Calculations with PBE+U in VASP search 12 crystals of space group P31c that contain oxygen for a band gap on the k-point mesh of 1.49 eV, within 0.07 eV. One candidate is calculated at a time. Zero stands for any gap under 0.1 eV.

For all candidates, the mean atomic mass is known in advance. The values are as follows.

```
candidate	mean atomic mass (u)
Li2Mn3SbO8	30.6
Li2V3ZnO8	25.7
V3MnAg2O8	39.4
CsVCuO4	44.5
Li2V3MnO8	25.0
Mn3Cu2BiO8	44.9
Mg2V3O8	25.3
CsNiSiO4	40.5
KFeGeO4	33.1
V3MnCu2O8	33.1
NiBi3O6	78.2
Na2Mn3SbO8	32.9
```

Among crystals of space group P31c that contain oxygen, a higher mean atomic mass mostly goes with a smaller band gap on the k-point mesh, according to earlier results. The search made use of this. The first calculation, for KFeGeO4, gives 3.34 eV. This is too high. A crystal with a higher mean atomic mass is next. This is CsVCuO4, with a mean atomic mass of 44.5 u. It gives 0.00 eV. From the last two results, a linear estimate gives a mean atomic mass of about 39.4 u. The next candidate is V3MnAg2O8, with 39.4 u. It gives 1.47 eV. This is the crystal that was looked for. No further crystals were checked.